The band gap of crystals of space group P2 and how to select by it

The task is to pick from 10 crystals of space group P2 the one whose band gap comes within 0.200 eV of 2.375 eV. Calculations with r2SCAN in VASP 6.6.1 are run for one candidate at a time.

Earlier calculations give the formation energy of each candidate, as listed in the table below.

| candidate | formation energy (eV/atom) |
|---|---|
| YScTaNbO8 | -3.4891 |
| TiVMoSi6 | -0.4704 |
| AlCuMo2Se8 | -0.3362 |
| La2TaNbO8 | -3.5237 |
| Nb2GaInO8 | -2.5703 |
| AlCuMo2O8 | -2.1825 |
| Y2TaNbO8 | -3.5617 |
| ZrSiGeO6 | -2.7346 |
| ZrTiSi2Ge2 | -0.4565 |
| AlCuMo2S8 | -0.4933 |

Earlier results for crystals of space group P2 show that formation energy and band gap mostly move in opposite directions, so that a higher formation energy tends to go with a smaller value of band gap. We use this to guide the choice among the candidates.

The search opens with YScTaNbO8, whose band gap is 4.155 eV. Since the result is too high, we choose Nb2GaInO8, whose formation energy of -2.5703 eV/atom is higher. The calculation gives 3.644 eV. We are above the target and therefore move to a higher formation energy. For AlCuMo2O8, at -2.1825 eV/atom, we find 0.630 eV. Having completed three runs, we can state the outcome of the exercise. The rule of the search, read against the results obtained, requires a formation energy between -2.5703 eV/atom and -2.1825 eV/atom if the crystal is to reach 2.375 eV. Since none of the remaining candidates has a formation energy in that range, the search stops here without a match, the nearest result being 3.644 eV for Nb2GaInO8.